On the share of K replaced by Na required for a prescribed lattice parameter a of KNbO3 (R3m)

At which share of K replaced by Na does the lattice parameter a of KNbO3 (R3m) attain 5.72 Å, within a tolerance of 0.01 Å? This question is addressed by MACE-MPA-0 calculations in MACE 0.3.16. The set of settings at which runs were possible comprises 0, 33.3, 66.7 and 100 % and no others.

The first run, at 0 %, gives 5.78 Å. A result that is too high at the outermost setting leaves only one direction open. The subsequent run therefore used 66.7 %, for which the value was 5.72 Å. The result agrees with the target of 5.72 Å within the tolerance, which concludes the search.